There are 10 crystals that contain antimony to choose from. We want a band gap of 1.017 eV, with a tolerance of 0.050 eV. VASP computes one candidate at a time with HSE03. A separate relaxation with PBE gave the crystal structures.

The table below lists the known mean atomic mass of each candidate.

| candidate | structure | mean atomic mass (u) |
|---|---|---|
| InSbAsP | Pmm2 | 85.6 |
| AlGa3Sb4 | Cm | 90.4 |
| GaAlSb2 | Pmn2_1 | 85.1 |
| B4BiSbAs2 | P-42m | 65.5 |
| GaInSb2 | P3m1 | 107.0 |
| AlSb | Cmcm | 74.4 |
| AlSb | rock salt | 74.4 |
| Al3SbAsP | Imm2 | 51.4 |
| In2SbAs | P3m1 | 106.6 |
| AlBSbAs | R3m | 58.6 |

We limit the rule to crystals that contain antimony. For these, earlier results show that a higher mean atomic mass mostly means a smaller band gap. The next candidate is chosen accordingly.

First candidate: AlSb (rock salt), with a band gap of 0.000 eV. The result lies below the target. So we move to a lower mean atomic mass. Al3SbAsP, with 51.4 u, gives 1.642 eV. A linear estimate asks for a mean atomic mass of about 60.2 u. Of the remaining crystals, AlBSbAs is nearest, with 58.6 u. This gives 1.173 eV. The last two results define a straight line. It reaches the target at a mean atomic mass of roughly 61.0 u. The nearest candidate left is B4BiSbAs2, at 65.5 u, which gives 1.034 eV. This crystal is the one we were looking for. The search ends.